## Search among crystals of space group P3m1 that contain carbon for a given density

Calculations with PBEsol in GPAW were made for one candidate after another, to find among 11 crystals of space group P3m1 that contain carbon one with a density of 7.07 g/cm³ within 0.30 g/cm³. For all candidates, the mean atomic mass had been known in advance:

```
candidate,mean atomic mass (u)
TiMoC,52
Si9GePb2C12,37
Ti2TaSiC4,44
Ti3Ta3Si2C4,66
Ge3Sn2C7,45
RuWCN,78
VW3CN3,82
Si5GeC6,24
TaNbVC3,60
Ta3Nb4VC4,84
Hf3Ti3Si2C4,65
```

Among crystals of space group P3m1 that contain carbon, a higher mean atomic mass had mostly gone with a higher density in earlier results, and the candidates were chosen accordingly. Si5GeC6 was calculated first and gave 3.70 g/cm³. This was too low, so a crystal with a higher mean atomic mass came next: Ti2TaSiC4, with 44 u. It gave 5.86 g/cm³. From the last two results, a straight line gave a mean atomic mass of roughly 55 u for the target. TiMoC, with 52 u, was nearest among those left and gave 7.01 g/cm³. This crystal met the tolerance, and the search stopped after three runs.